Finding the share of Ag replaced by Cu that gives CoAg (WC type) a chosen density

Calculations with LDA in GPAW 26.7.0 are used to find the share of Ag replaced by Cu at which the density of CoAg (WC type) comes to 10.06 g/cm³, within 0.04 g/cm³. The available runs cover 0, 25, 50, 75 and 100 % and nothing in between.

The first run, at 100 %, gives 9.68 g/cm³. With the first run at an extreme setting already falling short, the search can move in one direction only. It continues with 75 % and obtains 9.89 g/cm³. A linear estimate based on the last two runs lands at about 55 %, so the next run uses 50 %, the nearest available setting. It gives 10.08 g/cm³. This lies close enough to the target to end the search.